The target is a band gap of 5.7 eV, within 0.2 eV, and the candidates are 12 crystals that contain chlorine. Calculations with r2SCAN in VASP are run for one candidate after another.

The mean atomic mass of each candidate is already known and is listed below.

```
candidate                   mean atomic mass (u)
CsNaYTlCl6 (F-43m)                         66.19
K2TeCl6 (Fm-3m)                            46.50
Cs2CdSnBr2Cl4 (I4/mmm)                     79.85
AgHgSCl (Pmma)                             93.99
MgCl2 (Pnnm)                               31.74
Cs2ZrCl6 (Fm-3m)                           63.30
Cs2TiPCl (P-6m2)                           76.02
Cs2SnI4BrCl (I4mm)                        111.94
CsKScAgCl6 (F-43m)                         53.75
CsRbPdBr5Cl (Imm2)                         84.42
CsMgCl3 (P6_3/mmc)                         52.71
NaHgCl3 (cubic perovskite)                 65.99
```

Previous results for crystals that contain chlorine point to a common trend, in which candidates with a higher mean atomic mass mostly have a smaller band gap. This trend is used to pick the next candidate.

The first crystal to be calculated is Cs2SnI4BrCl, and the result is 0.8 eV. The last result falls short of the target, so Cs2ZrCl6 is calculated next, with a lower mean atomic mass of 63.30 u. It gives 4.1 eV. By a straight line through the two latest results, the target lies near a mean atomic mass of 39.72 u. So next is K2TeCl6, at 46.50 u: 2.7 eV. The value for K2TeCl6 went in the wrong direction, despite what the mean atomic mass suggested. The mean atomic mass alone does not fix the result, so the search carries on. Since the value is too low, a candidate with a lower mean atomic mass is chosen next. This is MgCl2, whose mean atomic mass is 31.74 u, and its result is 5.8 eV. This crystal is the one that was looked for, so the search ends here.